### Finding the thickness of a film with (001) faces at which NiAs2 (Pnnm) reaches a target mean nearest-neighbour distance

Calculations with r2SCAN in VASP were used to determine the thickness of a film with (001) faces at which NiAs2 (Pnnm) attains a mean nearest-neighbour distance of 2.2702 Å, within 0.0001 Å. Only the settings 3.6, 5.4, 7.1 and 8.9 Å are accessible in the present set of runs.

At 8.9 Å, the initial calculation yields 2.2819 Å. 5.4 Å was tried next, because the first run, made at the end of the range of settings, gave a value that was too high and left candidates on one side only. It gave 2.2702 Å. No further settings were tried, as this value falls within the tolerance. The search thus required two runs.